## Which share of Zn replaced by Hg gives MgZn3Cd2O6 (Cm) the wanted formation energy

At which share of Zn replaced by Hg does the formation energy of MgZn3Cd2O6 (Cm) reach -1.30 eV/atom, within 0.03 eV/atom? This is answered with PBEsol calculations in Quantum ESPRESSO. The accessible settings are limited to 0, 33.3, 66.7 and 100 %, and no intermediate values can be run.

A first run at 66.7 % yields -1.07 eV/atom. A second run at 100 % is needed, as the value is too high and one point does not show the direction. It gives -0.87 eV/atom. Next, a linear estimate through the last two runs gives about 28 %, so the run is made at 33.3 %, the nearest available. It gives -1.28 eV/atom. This meets the target of -1.30 eV/atom within the tolerance, and no further runs are needed after three runs.